# Looking for the biaxial strain in the (0001) plane that gives Si5PbN8 (R-3m) the wanted band gap

Goal for Si5PbN8 (R-3m): find the biaxial strain in the (0001) plane at which its band gap reaches 0.70 eV, within 0.01 eV. We calculate this with PBE in VASP 6.6.1. The available settings are limited to 0, +1.5, +3 and +4.5 %, and the answer must be sought among these.

Run 1 at 0 % gives 0.92 eV. Since the first run already used an extreme setting and its value was too high, the search can only move one way. +1.5 % is next and gives 0.88 eV.

The last step went the right way but not far enough, so we went on to +4.5 %. It gives 0.70 eV. That matches 0.70 eV within the tolerance. Search finished.